Th3Al2 (P4/mbm): biaxial strain in the (001) plane needed for a given maximum zone-centre phonon frequency without LO shift

Th3Al2 (P4/mbm), maximum zone-centre phonon frequency without LO shift. Want 296 cm⁻¹, within 2 cm⁻¹. Will scan biaxial strain in the (001) plane. PBEsol calculations in the unnamed code. We can compute at -1.5, 0, +1.5 and +3 % and at no other settings.

First run at 0 %: 321 cm⁻¹. Too high. Probe at -1.5 % to find the direction. It gives 330 cm⁻¹. By a straight line through the last two points, the target lies at about +4.2 %. The run at +3 %, the closest setting available, gives 295 cm⁻¹. Close enough to 296 cm⁻¹. Search done after three runs.